The work function of TiRu (CsCl type) depends on the thickness of a film with (110) faces, and LDA runs in SIESTA 5.4.2 are used to find where it reaches 4.52 eV, within 0.01 eV. Before these calculations, all structures had been relaxed with r2SCAN. The set of permitted settings is limited to 6.5, 8.6, 10.8 and 12.9 Å.

The first run, at 8.6 Å, gives 4.48 eV. This is too low, and one run does not show which way to go. A second run at 10.8 Å gives 4.39 eV. The direction was wrong. A run at 6.5 Å, on the opposite side, gives 4.51 eV. The target of 4.52 eV is met within the tolerance after three runs.